A crystal with a volume per atom of 33.9 Å³, within a tolerance of 0.9 Å³, is sought among 14 crystals of two elements. Calculations are performed one crystal at a time, with PBE in the unnamed code. Known values of the mean atomic mass for all candidates are given in the following table.

| candidate | mean atomic mass (u) |
|---|---|
| BeTl3 (Cu3Au type) | 155.5 |
| AlC2 (Cmme) | 17.0 |
| Si3Cl2 (P-3m1) | 31.0 |
| Si3Sn4 (R32) | 79.9 |
| MgF2 (Imm2) | 20.8 |
| Cd3I2 (P-3m1) | 118.2 |
| AlSn4 (P6/mmm) | 100.4 |
| TlF (Fmmm) | 111.7 |
| BTe3 (Cu3Au type) | 98.4 |
| Ca2W (cubic Laves) | 88.0 |
| Cd2As3 (P-3m1) | 89.9 |
| Al2Pt (P4/mbm) | 83.0 |
| CsAg2 (F-43m) | 116.2 |
| SnO (Pmmn) | 67.4 |

Among crystals of two elements, a higher mean atomic mass has mostly been found together with a larger volume per atom in earlier results, and the search is guided accordingly.

The search begins with Si3Sn4, giving 23.7 Å³.

To bring the value up, the next pick had a higher mean atomic mass. It was Cd3I2, whose mean atomic mass was 118.2 u, and the result was 34.4 Å³.

This is within the tolerance of the target, so this crystal is the one sought, and the search was ended after two runs.